## How the volume per atom of W3Mo5 (C2) responds to biaxial strain in the (001) plane

The aim is to find the biaxial strain in the (001) plane at which the volume per atom of W3Mo5 (C2) reaches 15.771 Å³, within 0.040 Å³. Calculations with EAM in LAMMPS 22 Jul 2025 answer this. Only the settings -2.4, -1.2, 0, +1.2 and +2.4 % were available for the runs.

The first run, at +2.4 %, gives 16.229 Å³. The value obtained so far is too high. Since stretching a crystal usually gives it more volume, the search moves to +1.2 %. This run gives 15.994 Å³. A linear estimate from the last two points puts the target near +0.1 %. We run at 0 %, the closest setting available. The result is 15.770 Å³. The tolerance is met, and the search stops after three runs.